# Share of Ta replaced by V required for a given density of states near the Fermi level of TaB (Cmcm)

The aim is to find the share of Ta replaced by V at which TaB (Cmcm) has a density of states near the Fermi level of 0.306 states/eV per atom, within 0.002 states/eV per atom. The density of states near the Fermi level is calculated with r2SCAN in GPAW. The settings at which a run can be performed are 0, 25, 50, 75 and 100 %, and no intermediate values are available.

The first run, at 0 %, gives 0.207 states/eV per atom.

Because the starting setting lies at the edge of the range and its result is too low, the remaining settings all lie on one side. Of these, 25 % is run next and yields 0.248 states/eV per atom.

A straight line through the two latest results gives about 60 %. The nearest setting that can be used is 50 %. It gives 0.266 states/eV per atom.

The direction was right, the step too short. A run at 100 % gives 0.307 states/eV per atom.

This meets the target of 0.306 states/eV per atom within the tolerance, and the search is complete after four runs.